### Tuning the volume per atom of Si4GeC3 (Pmm2) by biaxial strain in the (001) plane

Here we look for the biaxial strain in the (001) plane at which the volume per atom of Si4GeC3 (Pmm2) equals 12.450 Å³, within 0.020 Å³, based on PET-OMat-S calculations in UPET. Runs are available only at the following settings: -0.75, 0, +0.75 and +1.5 %.

At 0 %, the starting point, the result is 12.566 Å³. At this point the value is too high. We know that stretching a crystal usually gives it more volume. Following that, the next choice is -0.75 %, and the result is 12.440 Å³. That falls within the tolerance, which completes the search in two runs.